The aim is to find the share of Br replaced by Cl at which SrHBr (P4/nmm) has a mean nearest-neighbour distance of 2.7551 Å, to within 0.0030 Å. The runs use PET-OMat-S in UPET. Only the settings 0, 25, 50, 75 and 100 % are available, so the search is limited to these values.

The first run, at 75 %, gives 2.7100 Å. That is too low. One run does not show which way to go, so a second run follows at 50 %. It gives 2.7146 Å. The step helped but was too small. A run further along, at 0 %, gives 2.7561 Å. This is within the tolerance, so the search ends here. Interpolated between the results, the setting for exactly 2.7551 Å is about 1.2 %.